This section describes a search for the thickness of a film with (010) faces that brings the ionisation energy of Al3GaAs3P (Cm) to 5.771 eV, with a tolerance of 0.004 eV. All runs use HSE06@PBE in GPAW. The crystal structures used here had been relaxed beforehand with PBE. Runs are restricted to the settings 4, 6, 8 and 10 Å.

The initial setting is 10 Å, for which the calculation gives 5.719 eV.

The first run was made at the extreme setting of the range, and the value obtained there was too low. Only settings on one side remain, so 6 Å is run next. It gives 5.769 eV.

The target is thereby met within the tolerance, so no further runs are made.